We determine the biaxial strain in the (001) plane for which the volume per atom of CaSe (rock salt) comes to 26.4 Å³, within 0.1 Å³, by a sequence of calculations with r2SCAN+rVV10 in VASP. At settings other than -1, 0, +1 and +2 %, no runs could be done.

Starting at 0 %, one obtains 25.9 Å³. It is known that stretching a crystal usually gives it more volume. With the current value too low, the search therefore moves to +2 %, where the result is 26.8 Å³. Drawing a straight line through the two most recent results gives an estimate of about +1.1 %. At the nearest available setting, +1 %, the value is 26.4 Å³. Since this value satisfies the tolerance, the search terminates after three runs.